**Searching crystals that contain niobium for a target band gap**

The aim was to identify which of 11 crystals that contain niobium had a band gap of 1.8 eV within 0.1 eV. Candidates were calculated one after the other with HSE06@PBE in GPAW. All calculations used structures previously relaxed with PBE. For all candidates, the mean atomic mass was available beforehand and is listed below.

```
candidate	structure	mean atomic mass (u)
NbAlO4	C2/m	31
Y2TaNbO8	P2	48
NbGaSn2O6	P4/mmm	50
KLiTaNbO6	R3	42
LaNbSe4	I4_1/a	91
KNaTaNbO6	Pmm2	43
LiNb2HO6	R3	29
Ba4TaNbAl2O12	I4/mmm	53
Nb2Pb2O7	Fd-3m	65
Li2TaNbO6	C2	38
Nb2O5	Pmmn	38
```

Earlier results for crystals that contain niobium showed that those with a higher mean atomic mass mostly had a smaller band gap. This trend guided the choice of candidates.

1. For KLiTaNbO6, calculated first, the band gap came out as 4.5 eV.
2. This result was too high, so a crystal with a higher mean atomic mass was taken next: Nb2Pb2O7, with 65 u, gave 2.5 eV.
3. Since the value exceeded the target, the next candidate was chosen with a higher mean atomic mass. The calculation for LaNbSe4 (91 u) yielded 1.8 eV.

The search among crystals ended here, as this candidate matched the target within the tolerance.